## Finding the thickness of a film with (001) faces that gives Al2Cu (C2/m) a chosen mean nearest-neighbour distance

This part searches for a value of the thickness of a film with (001) faces that brings the mean nearest-neighbour distance of Al2Cu (C2/m) to 2.6442 Å. Results within 0.0010 Å count as a match. The method is PBE, and the program is VASP. The set of possible settings is 4.5, 9, 13.5 and 18 Å, and no others can be run.

At 13.5 Å, the first run gives 2.6201 Å. The first result is too low. It is not yet clear which way to go. To find out, a run at 9 Å follows. It gives 2.6212 Å. The last step was in the right direction. More of the same change is needed. The run at 4.5 Å gives 2.6447 Å. This is within the tolerance. The search is complete.